Screening crystals of four elements by band gap

Our search covers 9 crystals of four elements. The target is a band gap of 4.605 eV with a tolerance of 0.100 eV. Each step is one calculation with PBE0@PBE in GPAW 26.7.0. The atomic positions and cell shapes had already been relaxed with PBEsol. The present calculations start from those structures.

The mean atomic mass of every candidate is known beforehand and is shown below.

| candidate | mean atomic mass (u) |
|---|---|
| Na8GeSnO6 (P1) | 29.5 |
| BeCdSeS (R3m) | 58.1 |
| Ba2ZrHfO6 (Fm-3m) | 64.0 |
| Cs2AgBiBr6 (Fm-3m) | 106.2 |
| Na3TaNb2O9 (Amm2) | 38.6 |
| HfSiSn2O8 (Pmmm) | 47.7 |
| MgZnHgS3 (P3m1) | 64.4 |
| Mg2SiGeN4 (P2_1) | 25.7 |
| BaSn3Pb2O9 (P4/mmm) | 70.1 |

In earlier results for crystals of four elements, crystals with a higher mean atomic mass mostly show a smaller band gap. The choice of candidate follows this trend.

1. The first candidate is MgZnHgS3, which gives 2.636 eV.
2. Too low. To bring the value up, we move to a lower mean atomic mass. The next candidate is Mg2SiGeN4 with 25.7 u, and it gives 5.549 eV.
3. Drawing a straight line through the last two results, we expect the target near a mean atomic mass of 38.2 u. The closest remaining candidate is Na3TaNb2O9 at 38.6 u, and it gives 4.663 eV.

This is within the tolerance of the target, so this crystal is the one we were looking for.